Screen of crystals of three elements by effective electron mass

Using WC in FLEUR MaX-R8.1, the effective electron mass is calculated candidate by candidate until one of the 10 crystals of three elements comes within 0.03 mₑ of 0.85 mₑ. For the crystal structures, a prior relaxation with PBE was used. Earlier calculations give the minimum direct gap for every candidate, as listed here.

\begin{tabular}{lr}
\hline
candidate & minimum direct gap (eV) \\
\hline
LaAlO3 (cubic perovskite) & 3.53 \\
ZrGeO4 (Cmmm) & 1.22 \\
ScSbO4 (Cmmm) & 1.38 \\
LaClO (P4/nmm) & 3.99 \\
Ge3SnO8 (Cmmm) & 0.77 \\
Na5ICl4 (P4/mmm) & 2.79 \\
ZrHfO4 (P-4m2) & 4.29 \\
K4SnS4 (P-43m) & 1.86 \\
AlIn3O6 (R3) & 1.58 \\
Sc4GaN5 (C2/m) & 1.24 \\
\hline
\end{tabular}

Earlier results for crystals of three elements show that those with a larger minimum direct gap mostly have a larger effective electron mass. This guides the choice of candidates.

Starting with ScSbO4, the calculation gives 0.33 mₑ. Too low. The search turns to LaClO, whose minimum direct gap of 3.99 eV is larger, and finds 0.84 mₑ. That makes it the crystal sought, and the search stops after two runs.